Which of 13 crystals that contain aluminium has a maximum zone-centre phonon frequency without LO shift of 277 cm⁻¹, to within 20 cm⁻¹? We calculate the maximum zone-centre phonon frequency without LO shift for one candidate at a time, using MACE-MPA-0 in MACE. Before we begin, it helps to look at the bulk modulus of each candidate, known from earlier calculations.

| candidate | structure | bulk modulus (GPa) |
|---|---|---|
| AlIn5Pd3 | P3m1 | 72 |
| MgAl3GaCuO8 | R3m | 172 |
| La3AlO6 | Cm | 97 |
| Al3NiAg | R3m | 95 |
| AlGaHgO4 | R3m | 154 |
| Al3CuAg | R3m | 87 |
| AlNi2AuSb2 | R3m | 98 |
| Al2CS | R3m | 100 |
| AlAgTe2 | R3m | 35 |
| Al3Pt4Ir | P3m1 | 196 |
| AlGa2In3N6 | Cm | 126 |
| Al3Cu2AgO6 | C2/m | 160 |
| TiAl2Co | P4/mmm | 149 |

For crystals that contain aluminium, earlier results suggest that the maximum zone-centre phonon frequency without LO shift is mostly higher where the bulk modulus is higher. This is our guide in choosing the next candidate.

We start with Al3Pt4Ir, whose maximum zone-centre phonon frequency without LO shift comes out as 369 cm⁻¹. Since the value is too high, we look for a lower bulk modulus. MgAl3GaCuO8 has 172 GPa, and its result is 704 cm⁻¹. This time the rule of thumb fails: MgAl3GaCuO8 is further from the target than before. So bulk modulus is not all that counts, and we keep going. We are above the target, so we go to AlIn5Pd3, whose bulk modulus is lower at 72 GPa. This gives 189 cm⁻¹. Fitting a straight line to the last two results, we expect the target near a bulk modulus of 89 GPa. We try Al3CuAg, the nearest remaining candidate at 87 GPa, and get 273 cm⁻¹. This lies within the tolerance, so we have found our crystal after four runs.